**GePb2C (R3m): setting the Fermi velocity by strain along [0001] under uniaxial stress**

This section looks for the strain along [0001] under uniaxial stress that brings the Fermi velocity of GePb2C (R3m) to 5.729 ×10⁵ m/s within 0.020 ×10⁵ m/s. Each run is a PBEsol calculation in GPAW 26.7.0. The available settings are -0.75, 0, +0.75 and +1.5 %. Nothing in between can be computed.

The first setting is 0 %, which gives 5.687 ×10⁵ m/s. We are below the target and do not yet know which way to go, so we also run at +1.5 %. That gives 5.812 ×10⁵ m/s. The linear estimate from the last two runs is about +0.50 %. At +0.75 %, the nearest available setting, we get 5.767 ×10⁵ m/s. Here the search runs out of settings. 5.729 ×10⁵ m/s lies between what 0 % and +0.75 % give, but both results are outside the tolerance. The nearer one comes from +0.75 %, with 5.767 ×10⁵ m/s. A straight line between the two results suggests about +0.39 % as the setting that would reach the target.